We search for the biaxial strain in the (0001) plane that brings the mean nearest-neighbour distance of SiC (R3m) to 1.859 Å within 0.001 Å, using PET-MAD-S 1.6+D3(BJ) in UPET. Runs are available at -1.5, -1, -0.5 and 0 % and at no other setting.

At -0.5 %, the first calculation yields 1.873 Å.
It is known that stretching a crystal usually moves its atoms apart. As the present result is too high, the search continues with -1 % and finds 1.866 Å.
The last two runs define a straight line that hits the target at about -1.50 %. We calculate at the nearest available setting, -1.5 %, which gives 1.859 Å.
This falls inside the tolerance, and no further run is needed.